The aim is to find the pressure at which CaTi2PbO6 (P4/mmm) has a lattice parameter c of 3.877 Å, within 0.003 Å. Each run is a MACE-MPA-0 calculation in MACE. No settings other than 0, 2, 4 and 8 GPa can be run.

A first calculation at 0 GPa yields 3.930 Å. The current value is too high. Since pressure usually shortens the lattice parameters, the next run uses 4 GPa, which gives 3.902 Å. A straight line through the last two runs reaches the target at about 7.6 GPa. The nearest available setting is 8 GPa, which gives 3.876 Å. This matches the target within tolerance. Three runs in total.